Which of the crystals of space group P2/m has the wanted mean nearest-neighbour distance

Our goal is a crystal with a mean nearest-neighbour distance of 2.1996 Å, allowing 0.0300 Å either way. There are 15 crystals of space group P2/m to choose from, and each calculation, done with PET-OMAD-S in UPET 0.3.1, covers one of them.

We already know the mean atomic mass of every candidate, as listed below.

| candidate | mean atomic mass (u) |
|---|---|
| TiPd2PtGe2 | 100 |
| TiTa2W3 | 160 |
| Ti4HCl | 38 |
| Li2ScTaTe4 | 94 |
| TiNb2Re | 105 |
| MgScTe2I | 90 |
| Sn2Pb2P2BrCl | 104 |
| Zr2HfTiN4 | 58 |
| Cu3AuSb4 | 109 |
| SrHf5 | 163 |
| TiTa2NbN4 | 70 |
| Nb3MoSi8 | 50 |
| CsRbCd8As6 | 98 |
| Si5C | 25 |
| Zr4In5Co2 | 96 |

For crystals of space group P2/m, earlier results show the mean atomic mass and the mean nearest-neighbour distance mostly rising together, so a higher mean atomic mass suggests a larger mean nearest-neighbour distance. That guides our choice.

1. Our first calculation is for MgScTe2I, and it gives a mean nearest-neighbour distance of 2.8658 Å.
2. That's above the target. Next is Si5C, whose mean atomic mass is lower at 25 u, and it gives 2.0781 Å.
3. Using a linear estimate through the last two points, we aim for a mean atomic mass of about 35 u. That leads us to Ti4HCl, with 38 u, and the result is 2.2131 Å.

So this crystal is the one we were looking for.